### Screening crystals of space group R3m by their minimum direct gap

In this example we search among 11 crystals of space group R3m. The goal is a minimum direct gap of 0.34 eV, within 0.07 eV. We run LDA calculations in FLEUR MaX-R8.1, one candidate after another. Keep in mind how the structures were prepared. They were relaxed earlier with PBEsol. The table below lists the mean atomic mass of every candidate. These values are already known.

| candidate | mean atomic mass (u) |
|---|---|
| Sc2AlGaN4 | 30.3 |
| ZnS | 48.7 |
| Zn3AlInO6 | 39.4 |
| Al2O3 | 20.4 |
| RbGeI3 | 107.8 |
| AlBP2 | 24.9 |
| Cd4Te3Se | 113.9 |
| GaBP2 | 35.6 |
| InAlN2 | 42.5 |
| Sc2Ni2SnTe | 75.6 |
| HfSiC2 | 57.6 |

Earlier results for crystals of space group R3m show a trend. Those with a higher mean atomic mass mostly have a smaller minimum direct gap. We use this to guide our choice. First we calculate Sc2AlGaN4. The result is 1.35 eV. The target is lower than this. We move to a crystal with a higher mean atomic mass. That is HfSiC2, at 57.6 u. The result is 1.17 eV. The value lies above the target. The next candidate should have a higher mean atomic mass. Sc2Ni2SnTe has 75.6 u, and it gives 0.77 eV. This result is too high. So we pick a crystal with a higher mean atomic mass. We choose RbGeI3, whose mean atomic mass is 107.8 u. It gives 0.34 eV. That is a match. The crystal meets the target of 0.34 eV, and the search ends after four runs.